Worked example: searching films that contain silicon for a target ionisation energy

The task: among 9 films that contain silicon, find one with an ionisation energy of 4.280 eV, give or take 0.100 eV. Each candidate is calculated separately with r2SCAN, using VASP.

We start from the band gap of the candidates, which earlier calculations provide:

| candidate | crystal structure | film | band gap (eV) |
|---|---|---|---|
| Si2Ge3Sn(010) | Imm2 | 12.1 Å, H-capped | 0.83 |
| ZnSiO3(11-20) | R3m | 6.3 Å | 3.37 |
| Ti2Pt2SiGe(11-20) | R3m | 8.3 Å | 0.16 |
| Si2GeSnC2(010) | Cm | 3.4 Å | 1.56 |
| Si2GeSn(11-20) | R3m | 8.3 Å, H-capped | 1.43 |
| SiN2(110) | Pa-3 | 6.3 Å | 0.90 |
| GaSiO3(11-20) | P-31m | 9.4 Å | 3.93 |
| HfSiO4(110) | I4_1/amd | 9.3 Å | 5.10 |
| SiGe2(100) | C2/m | 5.9 Å, H-capped | 1.75 |

This trend holds for films that contain silicon in earlier results: a larger band gap mostly comes with a higher ionisation energy. It helps us decide which candidate to try.

First up is SiGe2(100), with a result of 4.697 eV. Since the result exceeds the target, the next candidate has a smaller band gap. This is Si2GeSn(11-20) (1.43 eV), which gives 4.709 eV. The value for Si2GeSn(11-20) went the wrong way. This shows that the band gap is only a rough guide. Since the result exceeds the target, the next candidate has a smaller band gap. This is SiN2(110) (0.90 eV), which gives 5.815 eV. So SiN2(110) did not behave as the rule of thumb predicts. The band gap does not tell the whole story, but we continue the search. Since the result exceeds the target, the next candidate has a smaller band gap. This is Ti2Pt2SiGe(11-20) (0.16 eV), which gives 4.320 eV. So this crystal is the one we were looking for.